## Finding the share of Sb replaced by P that gives AlSb (zinc blende) the wanted heat capacity at 300 K

We want to find the share of Sb replaced by P at which AlSb (zinc blende) has a heat capacity at 300 K of 21.9 J/(K·mol of atoms), give or take 0.1 J/(K·mol of atoms). To find it, we run PBEsol in Quantum ESPRESSO 7.5. The set of possible runs is limited to 0, 25, 50, 75 and 100 %.

Our first setting is 75 %, and it gives 21.4 J/(K·mol of atoms). That's too low, but one run doesn't tell us which way to go, so we try 100 % next. It gives 20.6 J/(K·mol of atoms). A linear estimate from the last two points puts the target near 59 %. So we go to 50 %, the closest available setting, and get 21.9 J/(K·mol of atoms). Since this is within the tolerance of the target value, there is no need for another run.

Putting it all together, this table shows each run in the sequence we did them.

\begin{tabular}{lr}
\hline
share replaced (\%) & isobaric heat capacity at 300 K (J/(K·mol of atoms)) \\
\hline
75 & 21.4 \\
100 & 20.6 \\
50 & 21.9 \\
\hline
\end{tabular}